## Matching the volume per atom of Hf2Sn2SeS7 (Cm) to a goal through the strain along [001] under uniaxial stress

At what strain along [001] under uniaxial stress does the volume per atom of Hf2Sn2SeS7 (Cm) come to 24.819 Å³, within 0.020 Å³? Calculations with SevenNet-l3i5 in SevenNet 0.13.0 answer this. The available settings are limited to 0, +1, +2 and +3 %.

Our first try is at 0 %, which gives 24.451 Å³.

Our current value is too low, and stretching a crystal usually gives it more volume. The search therefore moves to +2 %, which gives 24.690 Å³.

Drawing a straight line through the last two results, we expect the target near +3.1 %. We take the closest available setting, +3 %, and get 24.806 Å³.

The result falls within the tolerance, so the search is finished after three runs.